## Which biaxial strain in the (100) plane gives Cs2Rb2BrCl3 (P4mm) the volume per atom we want?

At which biaxial strain in the (100) plane does the volume per atom of Cs2Rb2BrCl3 (P4mm) reach 34.6 Å³, within 0.1 Å³? We answer this with PET-MAD-S 1.6 calculations in UPET. You can only run the calculation at the following settings: -0.8, 0, +0.8 and +1.6 %.

Starting at 0 %, we obtain 34.2 Å³. So far the value is too low. Since stretching a crystal usually gives it more volume, the next run uses +0.8 %, which gives 34.6 Å³. The result is within the tolerance, and the search is finished after two runs.